We search among 11 crystals with the half-Heusler structure for one with a bulk modulus of 76.16 GPa. A difference of 5.00 GPa is allowed. Each candidate is calculated in turn with MACE-MPA-0 in MACE.

Earlier calculations give the volume per atom of each candidate. The table below lists them.

| candidate | volume per atom (Å³) |
|---|---|
| NbPtSi | 17.8 |
| ZrCoAs | 16.6 |
| LaPtBi | 27.9 |
| NbNiSi | 15.1 |
| NiReSb | 16.9 |
| LiZnAs | 17.9 |
| TaNiSi | 14.9 |
| YNiBi | 22.9 |
| VCoSi | 13.6 |
| NiReGe | 15.0 |
| ScRhSe | 19.0 |

Among crystals with the half-Heusler structure, a larger volume per atom mostly goes with a lower bulk modulus. Earlier results show this. It guides our choice.

The first candidate is ZrCoAs. Its bulk modulus comes out as 193.47 GPa.

The result is too high. A crystal with a larger volume per atom should help. We choose YNiBi, at 22.9 Å³, and get 97.54 GPa.

This is too high. So we pick a crystal with a larger volume per atom: LaPtBi, with 27.9 Å³. It gives 79.05 GPa.

It is within the tolerance, so the search ends with this crystal.